### Search of crystals of three elements for a crystal of given maximum zone-centre phonon frequency without LO shift

Which of 13 crystals of three elements has a maximum zone-centre phonon frequency without LO shift of 627.58 cm⁻¹, within 10.00 cm⁻¹? I calculate the maximum zone-centre phonon frequency without LO shift one candidate at a time with PET-MAD-S 1.6 in UPET 0.3.1.

Known bulk moduli from earlier calculations, one per candidate:

| candidate | structure | bulk modulus (GPa) |
|---|---|---|
| ZrHfB2 | P4/mmm | 157.9 |
| ZrTi4N5 | I4/mmm | 241.6 |
| MgCuP | P4/nmm | 93.6 |
| LuRu3Si2 | P6/mmm | 198.3 |
| Cd6SeS5 | P3m1 | 58.5 |
| Ge4Sn7C3 | R3m | 66.8 |
| GaBBi2 | P3m1 | 49.4 |
| Si4GeC5 | P3m1 | 202.8 |
| BaSrSi4 | P2/m | 51.4 |
| AlGa5Sb6 | C222 | 49.0 |
| Ti6CN5 | P2/m | 249.4 |
| PdPtSi | half-Heusler | 175.3 |
| Ti3Nb2Al3 | P6_3/mcm | 116.5 |

Earlier results for crystals of three elements show that those with a higher bulk modulus mostly have a higher maximum zone-centre phonon frequency without LO shift. I use this to guide the choice. The search begins with ZrTi4N5, with a maximum zone-centre phonon frequency without LO shift of 598.42 cm⁻¹. Too low. I pick Ti6CN5, with a higher bulk modulus of 249.4 GPa, and get 631.70 cm⁻¹. This crystal meets the target, which ends the search after two runs.